**Finding the share of Ga replaced by Zn that gives ZrGa2 (Cmmm) a chosen lattice parameter a**

Using MACE-MPA-0 in MACE, we look for the share of Ga replaced by Zn that gives ZrGa2 (Cmmm) a lattice parameter a of 3.9953 Å, within 0.0009 Å. Only a discrete set of settings can be examined here, namely 0, 4.17, 6.25 and 12.5 %.

Starting at 0 %, we find 4.0002 Å. A value that is too high at the very edge of the range leaves only one side to search. Of the settings on that side, 6.25 % comes next. It gives 3.9918 Å. A linear estimate from the last two runs places the target near 3.6 %. We take the nearest available setting, 4.17 %, and obtain 3.9952 Å. The result meets the target of 3.9953 Å within the tolerance, which ends the search after three runs.